The task is to find the strain along [010] under uniaxial stress that brings the band gap of BN (Fmm2) to 3.23 eV within 0.01 eV. To this end, calculations were performed with rev-vdW-DF2 in VASP 6.6.1. The runs are restricted to -2, -1, 0, +1 and +2 %, and no other settings are available.

The initial run was made at 0 % and produced 3.35 eV. To determine the direction of change, given that the value is too high, a second run was made at -1 %. It produced 3.29 eV. On a straight-line estimate through the last two results, the target lies at about -2.0 %. The next run was therefore made at -2 %, the nearest possible setting, and gave 3.23 eV. The result is within the tolerance, so no further runs are required.